**Search among crystals of space group P3m1 for a given bulk modulus**

Which of 9 crystals of space group P3m1 has a bulk modulus of 125 GPa, within 6 GPa? This was determined by calculating the bulk modulus of one candidate at a time in SevenNet with SevenNet-0. Values of volume per atom known from earlier calculations are listed below for each candidate:

| candidate | volume per atom (Å³) |
|---|---|
| YScN2 | 15.6 |
| MgZnSeS | 23.3 |
| TiTaNb2Co8 | 12.7 |
| GaAlN2 | 11.2 |
| Co6Ag5Ru3 | 14.2 |
| TaNbN2 | 13.3 |
| TiGaInAs3 | 25.6 |
| Co3Pd4Sn4 | 16.7 |
| AlIn3C2O2 | 15.8 |

The choice was guided by a trend seen in earlier results for crystals of space group P3m1: a larger volume per atom mostly comes with a lower bulk modulus.

Co6Ag5Ru3 was calculated first and gives 144 GPa.

As the result is above the target, YScN2 was chosen next for its larger volume per atom (15.6 Å³). This gives 125 GPa.

This crystal meets the tolerance and is the one that was looked for.